### A target density among crystals of space group Pmma

To find a crystal with a density of 3.6 g/cm³, within 0.1 g/cm³, among 11 crystals of space group Pmma, we calculate the density of the candidates one by one, with rVV10 in the unnamed plane-wave code.

The table below lists the known mean atomic mass of each candidate.

```
candidate  mean atomic mass (u)
ZnPbO2                     76.1
ZnGeO2                     42.5
InBN2                      38.4
ZnSnO2                     54.0
SnPbCl6                    67.3
TiPbCl6                    58.5
ZnCuO2                     40.2
WMoSe4                     99.3
AlBN2                      16.5
GeSn                       95.7
CaHfBr6                    87.2
```

We are guided by earlier results for crystals of space group Pmma, in which those with a higher mean atomic mass mostly show a higher density.

1. Our first choice is SnPbCl6. The result is 3.9 g/cm³.
2. The result exceeds the target. Next comes TiPbCl6, with a lower mean atomic mass of 58.5 u, and it gives 3.6 g/cm³.

That matches the target of 3.6 g/cm³, so this crystal is the one sought.